The aim was to find the strain along [010] under uniaxial stress at which the band gap of SiO2 (C2/c) reached 6.22 eV, within 0.01 eV. Calculations with PBEsol+D3(BJ) in GPAW were used. Structure relaxation had been done earlier with PBEsol. Runs were possible only at -4.5, -3, -1.5 and 0 %.

The first run, at −1.5 %, gave 6.26 eV. The value was above the target. With a single run the direction was unknown, so a second run followed at 0 %, giving 6.31 eV. A linear estimate from the last two runs put the target near −2.7 %. The run at −3 %, the closest setting available, gave 6.21 eV. The tolerance was met at this point, and the search for 6.22 eV was complete.